**Biaxial strain in the (0001) plane required for a target density in In4Se3S (P3m1)**

The question addressed is at which biaxial strain in the (0001) plane the density of In4Se3S (P3m1) comes to 5.377 g/cm³, within 0.010 g/cm³. It is answered with SevenNet-0+D3(BJ) calculations in SevenNet. Only the settings -2, -1, 0, +1 and +2 % are available for runs.

The search is started at -1 %, where 5.301 g/cm³ is obtained. The value obtained so far is too low. Since stretching a crystal usually lowers its density, -2 % was run next, and 5.378 g/cm³ was obtained. This lies within the tolerance of the target, and the search is stopped here.